The task is to find which of 17 crystals that contain oxygen has a refractive index at 589 nm with excitons of 2.66, within 0.02. The refractive index at 589 nm with excitons is calculated for one candidate at a time with HSE06+BSE in VASP. The calculations were performed on structures previously relaxed with r2SCAN. The table below gives the mean atomic mass for each candidate.

<table>
<tr><th>candidate</th><th>structure</th><th>mean atomic mass (u)</th></tr>
<tr><td>ZrGeO4</td><td>Pmn2_1</td><td>38</td></tr>
<tr><td>MgZnO2</td><td>Pmmn</td><td>30</td></tr>
<tr><td>HfSnO4</td><td>P2_1/c</td><td>60</td></tr>
<tr><td>GaInO3</td><td>R32</td><td>47</td></tr>
<tr><td>CaSnO3</td><td>R-3</td><td>41</td></tr>
<tr><td>YAuO2</td><td>P6_3/mmc</td><td>79</td></tr>
<tr><td>Zr2SiGeO8</td><td>I-4</td><td>34</td></tr>
<tr><td>Hf3SnO8</td><td>P-43m</td><td>65</td></tr>
<tr><td>TiO2</td><td>Fd-3m</td><td>27</td></tr>
<tr><td>MgSnO3</td><td>Cmcm</td><td>38</td></tr>
<tr><td>Si3SnO8</td><td>Cmmm</td><td>28</td></tr>
<tr><td>HfO2</td><td>Pbcn</td><td>70</td></tr>
<tr><td>TeSeO4</td><td>Ima2</td><td>45</td></tr>
<tr><td>Si3SnO8</td><td>C2/m</td><td>28</td></tr>
<tr><td>Ca3MgO4</td><td>Cmmm</td><td>26</td></tr>
<tr><td>Hf3TiO8</td><td>Immm</td><td>59</td></tr>
<tr><td>YCuO2</td><td>R-3m</td><td>46</td></tr>
</table>

Earlier results show that refractive indices at 589 nm with excitons of crystals that contain oxygen mostly rise with their mean atomic masses. The choice of candidates follows this.

For TiO2, the first candidate, the calculated refractive index at 589 nm with excitons is 1.97. Since the value is below the target, YAuO2 is chosen next for its higher mean atomic mass of 79 u. It yields 2.66. The target is reached with YAuO2 (2.66), after two runs.